## Picking a crystal from crystals of space group Fm-3m by its Debye temperature

Goal: find which of 12 crystals of space group Fm-3m comes to a Debye temperature of 267.5 K, within 20.0 K. I ran PBEsol in the unnamed plane-wave code, one candidate after another.

I collected the volume per atom of the candidates from earlier calculations in this table:

```json
[
  {"candidate": "Ca2TaAlO6", "volume per atom (Å³)": 11.241},
  {"candidate": "In2Ni6C", "volume per atom (Å³)": 11.673},
  {"candidate": "Ca6SnBiN2", "volume per atom (Å³)": 22.672},
  {"candidate": "Ba2ZrTaO6", "volume per atom (Å³)": 14.041},
  {"candidate": "Cs2SnCl6", "volume per atom (Å³)": 30.881},
  {"candidate": "Sr2ScNbO6", "volume per atom (Å³)": 13.085},
  {"candidate": "Ca2LiReO6", "volume per atom (Å³)": 11.125},
  {"candidate": "Ba2TiTaO6", "volume per atom (Å³)": 13.043},
  {"candidate": "Ba2TiSiO6", "volume per atom (Å³)": 11.553},
  {"candidate": "Ba2HfTaO6", "volume per atom (Å³)": 13.910},
  {"candidate": "Ni7Ru", "volume per atom (Å³)": 10.819},
  {"candidate": "Zr6AlSnC2", "volume per atom (Å³)": 18.222}
]
```

For crystals of space group Fm-3m, earlier results point to a pattern: a larger volume per atom usually comes with a lower Debye temperature. That is what I went by here. I started with Ba2ZrTaO6, which gives 480.6 K. To bring the value down I chose Ca6SnBiN2, with a larger volume per atom (22.672 Å³). It gives 370.6 K. From a linear estimate over the last two runs, the volume per atom should be about 30.762 Å³. The closest remaining candidate is Cs2SnCl6 at 30.881 Å³, which gives 137.2 K. After three runs, the search ends without a match. Going by the results so far and the rule I used to pick candidates, the crystal I am after should have a volume per atom between 22.672 Å³ and 30.881 Å³, but none of the untried candidates falls in that range. The closest I got was Ca6SnBiN2, at 370.6 K.